Screening crystals of three elements by Debye temperature

Which of 11 crystals of three elements has a Debye temperature of 429.6 K, within 20.0 K? We calculated the Debye temperature one candidate at a time with SevenNet-l3i5 in SevenNet.

For each candidate the mean atomic mass was known beforehand, as the table shows.

| candidate | structure | mean atomic mass (u) |
|---|---|---|
| HfCrN2 | P-6 | 64.62 |
| Mn2CoPd | P4/mmm | 68.81 |
| Ta3Al3C5 | P6_3/mmc | 62.17 |
| Sr2SiO4 | I4/mmm | 38.19 |
| TaNb2In | P2/c | 120.40 |
| Mg3Al2O6 | R3m | 20.26 |
| MgAl2Se4 | spinel | 56.31 |
| LuAl3O6 | R3 | 35.19 |
| Al3SbAs2 | C222 | 58.76 |
| CdPbSe2 | R-3m | 119.39 |
| ZrRu3B2 | P6/mmm | 69.34 |

The choice is guided by earlier results for crystals of three elements, in which a higher mean atomic mass mostly came with a lower Debye temperature.

The first candidate is CdPbSe2, whose Debye temperature comes out as 187.8 K.

The result is under the target, so the next choice was ZrRu3B2, with its lower mean atomic mass of 69.34 u. It gives 438.0 K.

The result falls within the tolerance, so this is the crystal the search was looking for.